Among 12 indium vacancies, one with a defect formation energy of 8.140 eV (tolerance 0.200 eV) is sought. Candidates are calculated one after the other with MACE-MPA-0+D3(BJ) in MACE.

For each candidate, the maximum shift of a host atom is already known from previous calculations. The values are:

```json
[
  {"candidate": "Y2InN3", "crystal structure": "Immm", "defect": "In vacancy, cell of 29 atoms", "max. shift of a host atom (Å)": 0.197},
  {"candidate": "GaInS2", "crystal structure": "P-6m2", "defect": "In vacancy, cell of 31 atoms", "max. shift of a host atom (Å)": 1.338},
  {"candidate": "Ga2In2TeSe3", "crystal structure": "P3m1", "defect": "In vacancy (next to 1 Ga and 3 Te), cell of 31 atoms", "max. shift of a host atom (Å)": 2.100},
  {"candidate": "MgAlInO4", "crystal structure": "Imma", "defect": "In vacancy, cell of 27 atoms", "max. shift of a host atom (Å)": 0.070},
  {"candidate": "In2Ge2O7", "crystal structure": "Fd-3m", "defect": "In vacancy, cell of 43 atoms", "max. shift of a host atom (Å)": 0.135},
  {"candidate": "GaIn3Te2Se2", "crystal structure": "P3m1", "defect": "In vacancy (site 3 of 3), cell of 31 atoms", "max. shift of a host atom (Å)": 1.307},
  {"candidate": "In2O3", "crystal structure": "R-3c", "defect": "In vacancy, cell of 29 atoms", "max. shift of a host atom (Å)": 0.204},
  {"candidate": "AlInP2", "crystal structure": "R3m", "defect": "In vacancy, cell of 27 atoms", "max. shift of a host atom (Å)": 0.380},
  {"candidate": "GaIn4As5", "crystal structure": "R3m", "defect": "In vacancy (site 3 of 4), cell of 29 atoms", "max. shift of a host atom (Å)": 0.386},
  {"candidate": "Al3In2SbAs4", "crystal structure": "R3m", "defect": "In vacancy (next to 3 As and 1 Sb), cell of 29 atoms", "max. shift of a host atom (Å)": 0.429},
  {"candidate": "In2TeSe", "crystal structure": "Pmn2_1", "defect": "In vacancy (site 1 of 4), cell of 31 atoms", "max. shift of a host atom (Å)": 1.569},
  {"candidate": "InSe", "crystal structure": "P6_3/mmc", "defect": "In vacancy, +1.5% biaxial strain in the (0001) plane, cell of 31 atoms", "max. shift of a host atom (Å)": 1.356}
]
```

The choice of candidates is guided by earlier results for indium vacancies, in which a larger maximum shift of a host atom mostly came with a lower defect formation energy. The first candidate is the In vacancy in InSe, and its defect formation energy comes out as 2.171 eV. Since the value is too low, the next candidate is the In vacancy in MgAlInO4, with a smaller maximum shift of a host atom of 0.070 Å. Its result is 8.050 eV. This is the crystal that was looked for, so the search ends here.